Calculations with r2SCAN+rVV10, performed in the unnamed code, are used to locate the biaxial strain in the plane normal to [001] at which SnSe2 (CdI2 type) has a volume per atom of 25.75 Å³, within 0.09 Å³. Within this study, a crystal can be computed at -3.68, -1.91, -1.18, -0.83, 0, +0.13, +0.97, +1.02, +1.16, +1.53, +2.44, +3.65 and +3.73 % only.

A first calculation at 0 % yields 26.33 Å³.

It is well established that stretching a crystal usually gives it more volume. As the current result was too high, the setting -1.91 % was the sensible next choice, and it returned 25.75 Å³. The value is acceptably close to 25.75 Å³, and no further runs are required.